Ge7C (P3m1): finding the biaxial strain in the (0001) plane that gives the wanted mean nearest-neighbour distance

Our target is a mean nearest-neighbour distance of 2.2917 Å for Ge7C (P3m1), within 0.0020 Å. We vary the biaxial strain in the (0001) plane and calculate each setting with PBEsol in GPAW. We restrict the search to -1.6, -0.8, 0, +0.8 and +1.6 %, since the setup allows runs at these settings only.

We start at 0 % and get 2.2840 Å.

The result so far is too low. Since stretching a crystal usually moves its atoms apart, the search moves to +0.8 %, which gives 2.2929 Å. That meets the tolerance, and the search for 2.2917 Å ends here.